### Biaxial strain in the (100) plane needed for the target density of CoNiPt2 (Pmmm)

Goal: the biaxial strain in the (100) plane at which the density of CoNiPt2 (Pmmm) reaches 16.32 g/cm³, within 0.03 g/cm³. Calculations with EAM in LAMMPS 22 Jul 2025 answer this. Calculations can be run at -1.5, 0, +1.5 and +3 % and at no other settings.

The first run, at 0 %, gives 16.53 g/cm³. So far the result is too high, and stretching a crystal usually lowers its density. The search therefore moves to +3 %, giving 16.08 g/cm³. The last two runs, joined by a straight line, point to about +1.4 %. The nearest setting available is +1.5 %, which gives 16.31 g/cm³. This is within tolerance of the target, so the search ends.